The question is which of 14 crystals that contain gallium has a formation energy of -2.46 eV/atom, within 0.05 eV/atom. I calculate the formation energy for one candidate at a time with PBEsol in VASP 6.6.1.

For every candidate I already have the mean atomic mass:

| candidate | mean atomic mass (u) |
|---|---|
| GaN (wurtzite) | 41.87 |
| Mn3GaN (Pm-3m) | 49.71 |
| GaIn6Sb2As5 (R3m) | 98.34 |
| Ga3CdPt2 (Pn-3m) | 118.62 |
| GaSn (wurtzite) | 94.22 |
| Y3AlGa2In2N8 (Cm) | 48.43 |
| AlGaInN3 (I4mm) | 42.26 |
| GaInP2 (I-42d) | 61.62 |
| Mn3GaCo3Sn (P4mm) | 66.26 |
| LiGa2Ru (Heusler) | 61.86 |
| GaIn3Cu4O8 (P-3m1) | 49.77 |
| Y2Ga3InN6 (P31m) | 48.82 |
| Sc2GaInN4 (P4mm) | 41.31 |
| ScGaO3 (I4/mcm) | 32.54 |

For crystals that contain gallium, earlier results show the mean atomic mass and the formation energy mostly rising together: a higher mean atomic mass, a higher formation energy. I choose the candidates with this in mind. I begin with AlGaInN3 and obtain a formation energy of -0.35 eV/atom. With the result above the target, I go to a lower mean atomic mass and calculate ScGaO3 (32.54 u). It gives -2.49 eV/atom. With this crystal the target is met, and I end the search after two runs.